## Search among crystals with the fluorite structure that contain silicon for a target Fermi velocity

Target: a Fermi velocity of 3.50 ×10⁵ m/s, within 0.10 ×10⁵ m/s. Candidates: 8 crystals with the fluorite structure that contain silicon. Each is calculated in turn with LDA in GPAW. The table lists the mean atomic mass of all candidates, known beforehand.

\begin{tabular}{lr}
\hline
candidate & mean atomic mass (u) \\
\hline
PtSi2 & 83.8 \\
MoSi2 & 50.7 \\
SiPb2 & 147.5 \\
CoSi2 & 38.4 \\
PdSi2 & 54.2 \\
SiGe2 & 57.8 \\
NiSi2 & 38.3 \\
MnSi2 & 37.0 \\
\hline
\end{tabular}

For crystals with the fluorite structure that contain silicon, mean atomic mass and Fermi velocity mostly rise together: a higher mean atomic mass, a higher Fermi velocity. This guides which candidate comes next.

First candidate: MoSi2, with 4.62 ×10⁵ m/s. That is too high. So the next candidate has a lower mean atomic mass: MnSi2, with 37.0 u. It gives 3.46 ×10⁵ m/s. This is the crystal searched for. The search ends.